This section determines, by calculation with GFN1-xTB in tblite, the biaxial strain in the (010) plane that gives NbWMo2Se8 (Pmm2) a volume per atom of 18.4 Å³ to within 0.1 Å³. At settings other than -1.5, 0, +1.5 and +3 %, no runs could be done.

Starting at 0 %, one obtains 18.9 Å³.

It is known that stretching a crystal usually gives it more volume. With the current value too high, the search therefore moves to -1.5 %, where the result is 18.4 Å³.

This result is close enough to the target of 18.4 Å³, so the search stops here, after two runs in total.